Out of 9 crystals that contain nickel, which one has a shear modulus of 46 GPa (within 1 GPa)? To find out, we calculated the shear modulus for the candidates one after the other, using EAM in LAMMPS.

Earlier calculations give us the volume per atom of each candidate, listed in the following table.

```
candidate    structure  volume per atom (Å³)
Fe2Co3Ni3Pd       P31m                  11.7
Ni3Au             Imm2                  12.5
Ni5Au2            C2/m                  12.6
Co2Ni2Cu          R-3m                  11.2
Fe3Co2Ni2           Cm                  11.4
Fe2Ni9Pt        P4/mmm                  11.2
Co3Ni2Pd5         Cmmm                  13.2
CoNi4             C2/m                  10.9
Co2NiAg           P4mm                  12.8
```

For crystals that contain nickel, a larger volume per atom usually goes along with a lower shear modulus, based on earlier results. This helped us choose the next candidate.

For Ni5Au2, our first candidate, we get a shear modulus of 40 GPa. This is lower than we want, so we went to Ni3Au, whose volume per atom of 12.5 Å³ is smaller. We get 45 GPa. This crystal fits the target of 46 GPa, and the search ends after two runs.